The goal is a formation energy of -2.4367 eV/atom, within 0.1000 eV/atom. The candidates are 12 crystals that contain titanium. We compute them one by one using r2SCAN in VASP.

Here is the volume per atom of each candidate. We know these from earlier calculations.

| candidate | volume per atom (Å³) |
|---|---|
| TiGeO4 (Pnc2) | 9.7 |
| Ba3ZrTi2S9 (P4mm) | 23.6 |
| TiGeO3 (Amm2) | 12.2 |
| Ti2TaAlRu4 (P4/mmm) | 14.5 |
| BaSrZrTiO6 (P4_2/mmc) | 13.4 |
| TiCr2Ga5 (I4/mmm) | 15.2 |
| Mg2Ti3GaO8 (R-3m) | 10.9 |
| TiTaPb2O6 (P4/mmm) | 12.9 |
| Ti2SiGe3 (Pc) | 15.4 |
| Hf2Ti2NbC2N3 (Imm2) | 10.9 |
| Hf3Ti3Si4 (Amm2) | 16.5 |
| TiWMoSi3 (Amm2) | 14.3 |

For crystals that contain titanium, a larger volume per atom mostly goes with a higher formation energy. That is what earlier results show. So it guides which candidate we pick.

The search begins with TiCr2Ga5. Its formation energy is -0.2021 eV/atom. The result is too high, so the next volume per atom should be smaller. TiGeO4 has 9.7 Å³. It gives -2.5831 eV/atom. Too low. We move to Mg2Ti3GaO8, whose volume per atom is larger at 10.9 Å³. That gives -2.9285 eV/atom. The rule of thumb fails for Mg2Ti3GaO8. Its result is further from the target. The volume per atom is only part of the picture. We fell short. So we pick TiGeO3, which has a larger volume per atom of 12.2 Å³. The result is -2.3720 eV/atom. That is close enough to the target. This crystal is the one, and it took four runs to find.